## Finding the share of Ti replaced by Zr that gives TiSe2 (single layer) a target maximum zone-centre vibration frequency

This search looks for the share of Ti replaced by Zr that brings the maximum zone-centre vibration frequency of TiSe2 (single layer) to 278.3 cm⁻¹, to within 2.0 cm⁻¹, using PBE calculations in the unnamed code. Runs are available only at the following settings: 0, 33.3, 66.7 and 100 %.

The first run, at 100 %, gives 249.1 cm⁻¹.

Only settings on one side of the first run remain, since that run sat at the end of the range and fell below the target. Running 33.3 % gives 278.4 cm⁻¹.

This is within the tolerance of the target, and the search ends after two runs.